The aim is the biaxial strain in the (11-20) plane that brings the mean nearest-neighbour distance of AlN (wurtzite) to 1.8767 Å, within 0.0020 Å. Calculations with PBE+D3(BJ) in SIESTA answer this. Computations were restricted to -4.5, -3, -1.5 and 0 %.

The first run, at 0 %, gives 1.8920 Å. The value so far is too high. Since stretching a crystal usually moves its atoms apart, the next setting is -1.5 %, which gives 1.8777 Å. This lies within tolerance, so the search stops after two runs.